The task was to find, by calculation with PBEsol in VASP 6.6.1, the strain along [001] under uniaxial stress at which Al2SiO5 (Pnma) has a minimum direct gap of 5.07 eV within 0.01 eV. I should say that runs are possible at -1, 0, +1 and +2 % and at nothing in between.

The first setting tried was 0 %, and it gave 5.16 eV. This is above the target, but a single run doesn't show which way to move. A second run at −1 % gave 5.19 eV. That step went the wrong way, so the next run was at +1 %, on the other side. It gave 5.12 eV. Drawing a straight line through the last two results puts the target at roughly +2.4 %. The closest setting I could use was +2 %, and it gave 5.07 eV. This result is close enough to 5.07 eV, so no further runs are needed. The search took four runs in total.